Which of the 8 crystals that contain germanium has a band gap of 3.7 eV, within 0.1 eV? We calculate the band gap of one candidate after another with PBE in GPAW. Earlier calculations provide the formation energy for each of the candidates, which we collect in the table below.

```
candidate         formation energy (eV/atom)
ZrTiGe2O6 (I4mm)                       -2.21
ZrSiGe2O8 (P3)                         -2.24
CoNiSiGe (P2_1)                        -0.32
TaNb2Ge6 (C222)                        -0.32
Sr2Ge (Pnma)                           -0.53
W2MoSi4Ge2 (Cm)                        -0.24
CsGeI2Br (C2)                          -1.00
Si4GeSn2C5 (Pm)                         0.31
```

To decide which candidate to try, we rely on earlier results for crystals that contain germanium, in which those with a higher formation energy mostly have a smaller band gap.

The search starts with CsGeI2Br, for which the result is 1.5 eV. The value is too low. A lower formation energy should help, so we take ZrSiGe2O8, whose formation energy is -2.24 eV/atom, and obtain 3.6 eV. This crystal satisfies the target of 3.7 eV, which ends the search.